Here we search for the pressure that gives AuBiSe2 (P3m1) a density of states near the Fermi level of 0.34 states/eV per atom, to within 0.02 states/eV per atom. The calculations are done with PBEsol, using VASP 6.6.1. We cannot choose any setting we like here. The only ones we can run are 0, 2, 4 and 8 GPa.

Our first calculation is at 0 GPa, and the result is 0.26 states/eV per atom. With 2 GPa, the next run gives 0.28 states/eV per atom. We chose this setting because the first run, made at one end of the range, gave a value that was too low, which leaves only the settings on one side.

A linear estimate from the last two runs puts the target at about 8.0 GPa. The nearest setting we can use is 8 GPa, which gives 0.70 states/eV per atom. The results at 2 GPa and 8 GPa lie on either side of the target. A setting between them, 4 GPa, is the natural next choice. It gives 0.35 states/eV per atom. That result lies within the tolerance, and we can stop here. The search took four runs.